Selection from crystals that contain calcium by volume per atom

Which of 10 crystals that contain calcium has a volume per atom of 17.2 Å³, within 0.7 Å³, is examined here with r2SCAN in VASP, the volume per atom being calculated for one candidate at a time. The mean atomic mass is already known for each candidate and is listed in the following table.

| candidate | mean atomic mass (u) |
|---|---|
| Ca2MgAsN (P4/mmm) | 38.7 |
| CaBr2 (fluorite) | 66.6 |
| Ca3SiS (Imma) | 36.1 |
| Ca3ZrSn2O9 (Cmmm) | 39.5 |
| CaZn3O4 (Cm) | 37.5 |
| CaGa2C2 (P2/m) | 40.7 |
| SrCaNF (R3m) | 40.2 |
| Ba3Ca (Cu3Au type) | 113.0 |
| Ba3SrCa2O6 (P-62m) | 56.3 |
| NaCaBO3 (C2/c) | 20.3 |

Among crystals that contain calcium, a higher mean atomic mass has been found in earlier results to go mostly with a larger volume per atom, and the selection was guided accordingly.

Calculation of CaBr2 as the first candidate yields 30.3 Å³.

The value is too high, and CaGa2C2, having a lower mean atomic mass of 40.7 u, is therefore examined. It gives 14.7 Å³.

To raise the result, a crystal with a higher mean atomic mass is selected: Ba3SrCa2O6 (56.3 u). Its calculation yields 17.6 Å³.

This crystal meets the target within the tolerance and is thus the one being looked for.